I want the biaxial strain in the (001) plane that brings the minimum direct gap of InHF2 (P4/mmm) to 1.71 eV, within 0.03 eV, and I find it through PBE calculations in VASP. The workflow only runs at a fixed set of settings, so I can choose among -1.5, 0, +1.5 and +3 % and no other values.

At 0 %, the first calculation yields 2.04 eV.

This is too high. To learn which way to move, I run a second point at +1.5 %, which gives 1.87 eV.

A straight line through the last two runs reaches the target at about +2.9 %. The nearest available setting is +3 %, which gives 1.70 eV.

This result is close enough to the target of 1.71 eV, and I end the search after three runs.